We want the mean nearest-neighbour distance of Ti2CO2 (I-4m2) at 1.8578 Å, within 0.0007 Å, and need the pressure that gets us there. Method: PBEsol, program: VASP. The available settings are limited to 0, 3, 6, 9 and 12 GPa, and the answer must be sought among these.

We started at 6 GPa and got 1.8661 Å. With the value too high and knowing that pressure usually brings the atoms closer together, we step over to 12 GPa. That run gives 1.8580 Å. Close enough to 1.8578 Å, so we're done.